Calculations with PBEsol in the unnamed plane-wave code are used to find, among 13 lead-doped crystals, a crystal with a change in volume per atom of 3.25 %, within 0.20 %. The candidates are treated one at a time. For each candidate, the distance to the site's neighbours has been determined in previous calculations, as summarised in the table below.

```
candidate,crystal structure,defect,mean distance to neighbours (Å)
InCuTe2,I-42d,"Pb-doped, cell of 32 atoms",3.0141
Ta2Si,I4/mcm,"Pb-doped, cell of 24 atoms",3.0626
SrCu2Sb2,Cmme,"Pb-doped, cell of 30 atoms",2.7118
MgO2,Pa-3,"Pb-doped, cell of 48 atoms",2.4285
ScVO4,I4_1/a,"Pb-doped, cell of 24 atoms",2.0621
ScInSi2O7,C2,"Pb-doped, cell of 44 atoms",2.3543
ScAlN2,Cm,"Pb-doped, cell of 36 atoms",2.2600
Si2GeSn,P-6m2,"Pb-doped, cell of 32 atoms",2.6281
Ta2GaC,P6_3/mmc,"Pb-doped, cell of 32 atoms",2.9974
FeCo2Si,Heusler,"Pb-doped, cell of 32 atoms",2.5622
Cu2ZnSnSe4,I-42m,"Pb-doped, cell of 40 atoms",2.7098
Zn2AlCuS4,I-42m,"Pb-doped, cell of 40 atoms",2.6503
Ca2Co2O5,Pbam,"Pb-doped, cell of 36 atoms",2.1846
```

Among lead-doped crystals, a larger distance to the site's neighbours has generally been found to accompany a smaller change in volume per atom in earlier results. The selection of candidates is guided accordingly.

1. The calculation for Pb-doped Ta2GaC, taken first, gives 1.76 %.
2. Since the result falls short of the target, the next candidate is chosen with a smaller distance to the site's neighbours. This is Pb-doped Zn2AlCuS4, with a distance to the site's neighbours of 2.6503 Å, and its calculation yields 2.66 %.
3. A straight line through the last two results places the target at a distance to the site's neighbours of about 2.4228 Å. Of the remaining candidates, Pb-doped MgO2 comes nearest, with 2.4285 Å, and it gives 3.98 %.
4. A linear estimate from the last two results puts the target near a distance to the site's neighbours of 2.5512 Å. The closest remaining candidate is Pb-doped FeCo2Si (2.5622 Å), which yields 3.28 %.

This crystal is therefore the one that was sought, and the search ends after four runs.